# Searching cadmium-doped crystals for the desired change in volume per atom

Among 9 cadmium-doped crystals, the one with a change in volume per atom of 0.8 %, within 0.1 %, was sought by calculating one candidate after another with PBEsol in the unnamed code.

The following table gathers the distance to the site's neighbours of the candidates, taken from earlier calculations.

| candidate | crystal structure | defect | mean distance to neighbours (Å) |
|---|---|---|---|
| CuBSe2 | I-42d | Cd-doped, cell of 40 atoms | 2.564 |
| Al3In | I4/mmm | Cd-doped, cell of 32 atoms | 3.017 |
| GaAl3As4 | P-3m1 | Cd-doped, cell of 32 atoms | 2.740 |
| Li2O | Pnma | Cd-doped, cell of 48 atoms | 2.346 |
| GaCo | CsCl type | Cd-doped, cell of 32 atoms | 2.556 |
| In | I4/mmm | Cd-doped, cell of 27 atoms | 3.283 |
| Al3Ni | Cmmm | Cd-doped, cell of 32 atoms | 2.768 |
| In2SnTe | I-42d | Cd-doped, cell of 32 atoms | 2.820 |
| Mg2InAgTe4 | I-42m | Cd-doped, cell of 40 atoms | 2.800 |

Earlier results for cadmium-doped crystals show that those with a larger distance to the site's neighbours mostly have a smaller change in volume per atom, and this guided the choice of candidates.

The search begins with Cd-doped Al3Ni, which gives a change in volume per atom of 1.3 %.

Since the result lies above the target, the next candidate has a larger distance to the site's neighbours. It is Cd-doped In2SnTe, at 2.820 Å, and it gives -0.4 %.

As the result falls short of the target, Cd-doped Mg2InAgTe4, with a smaller distance to the site's neighbours of 2.800 Å, is calculated next and gives -0.2 %.

No untried candidate lies in the range where the search now points. The results so far, read together with the guiding rule, indicate a distance to the site's neighbours between 2.768 Å and 2.800 Å for the wanted crystal, and every candidate not yet computed lies outside it. The search therefore concludes here, with Cd-doped Al3Ni at 1.3 % as the closest result.